Among 13 crystals that contain scandium, we seek a maximum zone-centre phonon frequency without LO shift of 668 cm⁻¹, allowing a deviation of 20 cm⁻¹. Calculations with MACE-MPA-0 in MACE 0.3.16 proceed one candidate at a time.

The following table gives, for every candidate, the volume per atom known from earlier calculations.

```json
[
  {"candidate": "Sc2AlInN4", "structure": "P2/m", "volume per atom (Å³)": 11.16},
  {"candidate": "ScBi3O6", "structure": "P-3m1", "volume per atom (Å³)": 16.68},
  {"candidate": "ScGaN2", "structure": "R3m", "volume per atom (Å³)": 13.23},
  {"candidate": "YScInN3", "structure": "Pm", "volume per atom (Å³)": 13.10},
  {"candidate": "ScPb2AsO6", "structure": "Fm-3m", "volume per atom (Å³)": 12.68},
  {"candidate": "Sc2AgAu", "structure": "Heusler", "volume per atom (Å³)": 20.06},
  {"candidate": "LaScAl2O6", "structure": "R32", "volume per atom (Å³)": 10.52},
  {"candidate": "ScGaIn2Te6", "structure": "P-6m2", "volume per atom (Å³)": 33.61},
  {"candidate": "NaScO2", "structure": "I4_1/amd", "volume per atom (Å³)": 11.71},
  {"candidate": "ScPdIr", "structure": "Imma", "volume per atom (Å³)": 17.24},
  {"candidate": "YSc4N5", "structure": "R-3m", "volume per atom (Å³)": 12.19},
  {"candidate": "ScAlGa2O6", "structure": "R3", "volume per atom (Å³)": 10.12},
  {"candidate": "Sc2Al3Pd3", "structure": "P-4m2", "volume per atom (Å³)": 16.60}
]
```

The choice of the next candidate follows a trend seen in earlier results for crystals that contain scandium: a larger volume per atom mostly comes with a lower maximum zone-centre phonon frequency without LO shift.

The first candidate is ScBi3O6, and its maximum zone-centre phonon frequency without LO shift comes out as 561 cm⁻¹.

Since the result falls short of the target, the next candidate has a smaller volume per atom. We take ScGaN2 (13.23 Å³) and find 561 cm⁻¹.

Too low a value calls for a smaller volume per atom. With 10.12 Å³, ScAlGa2O6 fits, and its calculation yields 656 cm⁻¹.

The crystal therefore satisfies the condition, and the search stops here.